For MgCdSeS (P3m1), we looked for the biaxial strain in the (11-20) plane at which the minimum direct gap was 2.60 eV, give or take 0.01 eV. We ran B3LYP in VASP 6.6.1 at one setting after another. As a first step, done beforehand, the crystal structures had been relaxed with PBE. We could only run calculations at 0, +0.5, +1 and +1.5 %, so we limited the search to these settings.

As a starting point we chose +1 %. The result was 2.50 eV. The value was below the target, but a single run did not show the direction to move in. We tried +1.5 % next and got 2.45 eV.

A straight line through the last two runs reached the target at about 0.00 %. The nearest setting available was 0 %, which gave 2.60 eV. Since this was close enough to the target of 2.60 eV, no further runs were needed.

To review the procedure, the table below shows every run in the order in which it was performed.

| strain (%) | minimum direct gap (eV) |
|---|---|
| 1 | 2.50 |
| 1.5 | 2.45 |
| 0 | 2.60 |